### Searching crystals that contain germanium for a given maximum zone-centre phonon frequency without LO shift

Here 10 crystals that contain germanium are searched for a maximum zone-centre phonon frequency without LO shift of 817.7 cm⁻¹, within 20.0 cm⁻¹. MACE-MPA-0 runs in MACE take them one after another.

Known from earlier calculations, the mean nearest-neighbour distance values of the candidates are as follows.

| candidate | mean nearest-neighbour distance (Å) |
|---|---|
| HfSiGe2O8 (P-1) | 1.8565 |
| GePbB2O6 (R-3) | 1.5590 |
| Cr3Fe3Ge2 (P-6m2) | 2.4508 |
| Mn2Co2SiGe (P-6m2) | 2.3806 |
| HfSiGe2O8 (C2/m) | 1.8609 |
| Ge2Sn3O10 (Cmmm) | 1.9605 |
| Ti2Ni2SiGe (P2_1/m) | 2.4247 |
| MnCoGe2 (C2/m) | 2.4047 |
| Ti4GeC3 (P-43m) | 2.1151 |
| TiNiGe (half-Heusler) | 2.4531 |

Earlier results for crystals that contain germanium show that a larger mean nearest-neighbour distance mostly goes with a lower maximum zone-centre phonon frequency without LO shift. This guides the choice. First up: Ge2Sn3O10. Result: 732.7 cm⁻¹. To bring the value up, the next candidate has a smaller mean nearest-neighbour distance: HfSiGe2O8 (C2/m) (1.8609 Å). It returns 812.1 cm⁻¹. Done in two runs: this crystal is the one that was looked for.